At which pressure does Tl3AsSe2S (Cm) have a volume per atom of 25.99 Å³? A deviation of up to 0.30 Å³ is accepted. The search uses PBEsol calculations run in Quantum ESPRESSO 7.5. Runs are possible only at the following settings: 0, 2, 4 and 8 GPa.

At 0 GPa, the first run gives 27.05 Å³.

The last result was too high. It follows from physics that pressure lowers the volume per atom. The search accordingly proceeds to 2 GPa. The run gives 25.33 Å³. The search ends without a match. The target, 25.99 Å³, falls between the results for 0 GPa and 2 GPa. These two settings are adjacent. Neither lies within the tolerance. The best result is 25.33 Å³, obtained with 2 GPa. Interpolating linearly gives about 1.2 GPa.